Candidates: 14 crystals that contain germanium. Wanted: a transverse speed of sound of 1.89 km/s, allowing 0.09 km/s. Each is calculated in turn with MACE-MPA-0+D3(BJ) in MACE. Volume per atom for each candidate, from earlier calculations:

```
candidate	structure	volume per atom (Å³)
TiMnIrGe	F-43m	13.435
ZrSi2Ge4SnO16	Cm	9.861
Mg2SiGeO6	Cm	9.703
GeC2O6	C2	9.439
Hf3Ge3N4O6	Amm2	12.566
Ge2SnS5O	P1	22.828
Mg3ZnSi2Ge2O12	P1	10.738
HfGe2SnO8	I-4	10.459
SiGe3Sn2N8	C2	12.350
Hg2GeSnP4	I-4	23.578
GeC	zinc blende	12.120
HfGeN2O	Cm	15.409
SiGe2PbN4O2	P1	14.492
HfGeSn2O8	P2/m	11.714
```

Within crystals that contain germanium, earlier results suggest that a larger volume per atom mostly means a lower transverse speed of sound. Candidates picked with that in mind.

Began with HfGe2SnO8 and got 3.22 km/s.

That is above the target. Moved to a larger volume per atom with HfGeN2O, at 15.409 Å³. Result: 2.62 km/s.

Linear estimate from the last two results: target near a volume per atom of 21.432 Å³. Closest remaining candidate is Ge2SnS5O (22.828 Å³). Result: 2.02 km/s.

The value is too high, so the next pick has a larger volume per atom. Hg2GeSnP4, with 23.578 Å³, gives 1.88 km/s.

This is the crystal sought (target 1.89 km/s). Search stopped after four runs.